The pressure that gives Al6C3N2 (R-3m) a chosen density

The task is to find a pressure for Al6C3N2 (R-3m). At that pressure, the density should be 3.258 g/cm³, within 0.009 g/cm³. Calculations with SCAN+rVV10 in VASP answer this. The settings at which a calculation may be performed are restricted to 0, 3, 6 and 12 GPa.

At 0 GPa, the first run yields 3.074 g/cm³.

So far the result was too low. It is known that pressure raises the density. That pointed to 3 GPa as the next setting. The run gave 3.124 g/cm³.

The last two runs give a straight line. That line hits the target at roughly 11.0 GPa. So the next run is at 12 GPa. It yields 3.262 g/cm³.

The target is met within the tolerance. That ends the search after three runs.